## The strain along [0001] under uniaxial stress needed for a chosen transverse strain in LaYO3 (P3m1)

Target: a transverse strain of 0.27 % for LaYO3 (P3m1), with a tolerance of 0.05 %. We vary the strain along [0001] under uniaxial stress and calculate each case with PBEsol in VASP 6.6.1. Any run has to use one of -2, -1, +1 and +2 %. Settings in between are not available.

Starting from +1 %, we obtain -0.25 %. We are too low at the moment. We know that a crystal that is stretched in one direction usually shrinks across it. That points to -2 %, which gives 0.54 %. From the last two runs, a straight line gives about -1.0 %. Closest available is -1 %, which gives 0.26 %. That is inside the tolerance. No further runs are needed.